To find which of 8 crystals of space group P6_3mc that contain sulfur reaches a bulk modulus of 70 GPa (within 1 GPa), I calculated candidates one after the other using LDA in SIESTA 5.4.2.

From calculations done before, the mean nearest-neighbour distance of each candidate is as follows:

<table>
<tr><th>candidate</th><th>mean nearest-neighbour distance (Å)</th></tr>
<tr><td>MgHgS2</td><td>2.4705</td></tr>
<tr><td>HfS2</td><td>2.5120</td></tr>
<tr><td>ZnS</td><td>2.2921</td></tr>
<tr><td>PtS2</td><td>2.3798</td></tr>
<tr><td>SnS2</td><td>2.5857</td></tr>
<tr><td>GaInS2</td><td>2.4253</td></tr>
<tr><td>ZnHgS2</td><td>2.3736</td></tr>
<tr><td>ReTeS</td><td>2.4921</td></tr>
</table>

Among crystals of space group P6_3mc that contain sulfur, a larger mean nearest-neighbour distance has mostly gone with a lower bulk modulus in earlier results. That steered which candidate I picked next.

I started with GaInS2, which gave 41 GPa. The value was below the target. Going to a smaller mean nearest-neighbour distance meant ZnS, at 2.2921 Å, which gave 85 GPa. To bring the value down, I chose PtS2, with a larger mean nearest-neighbour distance of 2.3798 Å, and it gave 64 GPa. A linear estimate from the last two results gives a mean nearest-neighbour distance of about 2.3547 Å. The nearest candidate still left was ZnHgS2 (2.3736 Å), which gave 70 GPa. That matches the target of 70 GPa, so the search among the crystals ended here after four runs.